**Going through crystals that contain strontium to hit a chosen mean nearest-neighbour distance**

The question is which of 9 crystals that contain strontium reaches a mean nearest-neighbour distance of 1.779 Å, give or take 0.040 Å. Each candidate gets its own PBE calculation in GPAW.

What we do know up front is the mean atomic mass of every candidate:

| candidate | structure | mean atomic mass (u) |
|---|---|---|
| Sr2SnSbP2 | P4mm | 79.61 |
| Sr7Ca | Fm-3m | 81.68 |
| SrCaZr2O6 | I-42m | 40.61 |
| SrMg2FeH8 | P-3m1 | 16.68 |
| SrSi2 | P4_332 | 47.93 |
| Sr2HfPbO6 | P4/mmm | 65.69 |
| BaSrTi2O6 | Fm-3m | 41.67 |
| SrGe2 | I4/mmm | 77.63 |
| SrAuBi | P6_3/mmc | 164.52 |

Earlier results for crystals that contain strontium show that those with a higher mean atomic mass mostly have a larger mean nearest-neighbour distance. We can use that to guide the choice. We begin with Sr2SnSbP2 and get a mean nearest-neighbour distance of 2.677 Å. Too high. Next is SrCaZr2O6, whose mean atomic mass is lower at 40.61 u, and it gives 2.186 Å. Since the result is above the target, we pick SrMg2FeH8 with its lower mean atomic mass of 16.68 u. That gives 1.778 Å. This one meets the target of 1.779 Å within the tolerance, which makes it the crystal we were after.